Among 8 films with (110) faces that contain arsenic, an ionisation energy of 5.148 eV, within 0.020 eV, is sought. Each candidate is calculated in turn with r2SCAN in VASP.

Earlier calculations provide the band gap listed below for each candidate.

```
candidate      crystal structure                     film  band gap (eV)
Al3SbAs2(110)                  –  12 Å, Sb at the surface          0.721
Al2AsP(110)               Pmn2_1                   10.2 Å          2.046
BSi2As(110)                I-42d                    3.6 Å          0.385
InAs(110)            zinc blende                    8.6 Å          1.164
MgSiAs2(110)               I-42d                   10.5 Å          1.165
BiAsSe(110)                 Pnma                    3.5 Å          0.546
GaAs(110)            zinc blende                    8.0 Å          1.294
BeSnAs2(110)               I-42d                   11.9 Å          0.590
```

The choice is guided by earlier results for films with (110) faces that contain arsenic: a larger band gap usually comes with a higher ionisation energy.

For MgSiAs2(110), the first candidate, the ionisation energy is 5.400 eV. Too high. Next is a crystal with a smaller band gap: BeSnAs2(110), at 0.590 eV. It gives 5.136 eV. This meets the target within the tolerance, so the search ends here with this crystal.